The question here is which biaxial strain in the (010) plane brings the density of Na2SiO3 (Cmc2_1) to 2.571 g/cm³ within 0.004 g/cm³, and we address it with PET-OMAD-S in UPET. Only the settings -1, 0, +1 and +2 % were available for the calculations, and any answer must be drawn from them.

A first calculation at 0 % gives 2.606 g/cm³. The value so far was too high. Because stretching a crystal usually lowers its density, the next run used +2 %, which gave 2.546 g/cm³.

From the last two runs, a linear estimate puts the target at roughly +1.2 %. At +1 %, the closest setting available, the result is 2.574 g/cm³. That is close enough to the target of 2.571 g/cm³, and the search is complete after three runs.